Identification of a crystal with a prescribed minimum optical phonon frequency among crystals of space group R-3m

To identify which of 13 crystals of space group R-3m reaches a minimum optical phonon frequency of 95 cm⁻¹ within 6 cm⁻¹, the minimum optical phonon frequency is calculated candidate by candidate with PBEsol as implemented in Quantum ESPRESSO 7.5. Known values of the mean atomic mass for the candidates are collected in the following table.

```
candidate  mean atomic mass (u)
Na4HgP2                   50.64
Y2Sc3N5                   38.27
Ca2PI                     59.51
CaCN2                     20.03
GaInN2                    53.14
Tl2BrCl                  131.03
AlCuO2                    30.63
NaScF4                    23.99
NaMoO2                    37.73
RhRu                     101.99
In2BrCl                   86.25
CaZn3O4                   37.53
KInS2                     54.51
```

For crystals of space group R-3m, it is known from earlier results that the minimum optical phonon frequency is mostly lower where the mean atomic mass is higher. This relation served as a guide in the search.

A value of 127 cm⁻¹ is found for the first candidate, GaInN2.

The value is too high, and Ca2PI, having a higher mean atomic mass of 59.51 u, is therefore examined. It gives 71 cm⁻¹.

This result is too low, so a crystal with a lower mean atomic mass is taken next: KInS2, with a mean atomic mass of 54.51 u. It gives 97 cm⁻¹.

The target of 95 cm⁻¹ is reached within the tolerance, and the search was completed after three runs with this crystal.